The Debye temperature of crystals of three elements: a search for a set value

We look for a Debye temperature of 290.7 K, within 7.0 K, among 10 crystals of three elements. Each candidate is calculated separately. The method is PET-OMat-S, the program UPET 0.3.1.

Each candidate's mean atomic mass is known in advance. It is listed below.

```
candidate  structure  mean atomic mass (u)
Ni7IrSi8          Cm                    52
Zr2TeSe         Amm2                    97
ScZrHf2         Pmm2                   123
Ni2PCl         P-4m2                    46
AlIn7P8        P-42m                    67
NiPtAs4       P2_1/c                    92
ZrFe6Ge4        R-3m                    65
Hg2TeSe          R3m                   152
Si9Ge3N16         P1                    25
Si6Ge7Sn          R3                    57
```

Among crystals of three elements, a higher mean atomic mass mostly goes with a lower Debye temperature. Earlier results show this. It guides our choice. We start with ZrFe6Ge4. The result is 383.6 K. This is too high. So we pick a crystal with a higher mean atomic mass: NiPtAs4, with 92 u. It gives 337.6 K. A linear estimate through the two most recent results gives a mean atomic mass of about 120 u. Of the candidates still available, ScZrHf2 lies nearest at 123 u, and its result is 284.9 K. The result is close enough to 290.7 K, and the search stops here.